**Finding the biaxial strain in the (001) plane that gives Mn2CrGaN (P4/mmm) a chosen maximum atomic spin moment**

Here the task is to find the biaxial strain in the (001) plane that brings the maximum atomic spin moment of Mn2CrGaN (P4/mmm) to 0.83 μB, with a tolerance of 0.01 μB. The runs are done with LDA in VASP 6.6.1. My calculations are limited to the following settings: -3, -2, -1 and 0 %.

Starting at 0 %, I find 1.04 μB.

My first run used a setting at one end of the range, and the value came out too high. That leaves settings on one side only, so I try -1 % next, which gives 0.92 μB.

The linear estimate from the last two runs is about -1.8 %. The nearest setting I can use is -2 %, and there I obtain 0.83 μB.

This is near enough to 0.83 μB, and the search is finished.

All the runs I went through are set out below in the order in which they were done.

| strain (%) | max. spin moment of an atom (μB) |
|---|---|
| 0 | 1.04 |
| -1 | 0.92 |
| -2 | 0.83 |